### Matching a target bulk modulus among crystals of space group P3m1

This search uses PET-OMat-S in UPET to calculate the bulk modulus of 9 crystals of space group P3m1, one at a time, until one comes to 49.77 GPa within 8.00 GPa. For every candidate, earlier calculations provide the mean nearest-neighbour distance, listed below.

| candidate | mean nearest-neighbour distance (Å) |
|---|---|
| CdSnPbS3 | 2.8550 |
| Zn3CdSeS3 | 2.3901 |
| MgHg5Te3Se3 | 2.7489 |
| TaNbVC3 | 2.1723 |
| Si2Ge3C | 2.1764 |
| TiNbRuN3 | 2.0993 |
| Mg2Cd4Se3S3 | 2.5618 |
| Zr3Hf2NbN6 | 2.2646 |
| Al3PN2 | 1.9992 |

In earlier results for crystals of space group P3m1, a lower bulk modulus mostly came with a larger mean nearest-neighbour distance, so the mean nearest-neighbour distance serves as a guide.

1. The first candidate is MgHg5Te3Se3, with a bulk modulus of 36.32 GPa.
2. The result is below the target. Moving to a smaller mean nearest-neighbour distance, we try Mg2Cd4Se3S3 (2.5618 Å), which gives 48.80 GPa.

This crystal fits the target, and the search ends here.